We look for the biaxial strain in the (001) plane at which TaNO (P2_1/c) has a density of 10.903 g/cm³, within 0.030 g/cm³, and run PBE calculations in VASP to find it. A run is possible at -4.5, -3, -1.5 and 0 %, and at no setting in between or beyond.

The first run, at −3 %, gives 11.121 g/cm³. So far the result is too high. Because stretching a crystal usually lowers its density, the next run uses 0 % and obtains 10.720 g/cm³. The last two runs, joined by a straight line, point to about −1.4 %. The closest available setting, −1.5 %, gives 10.922 g/cm³. This lies within the tolerance, so the search stops.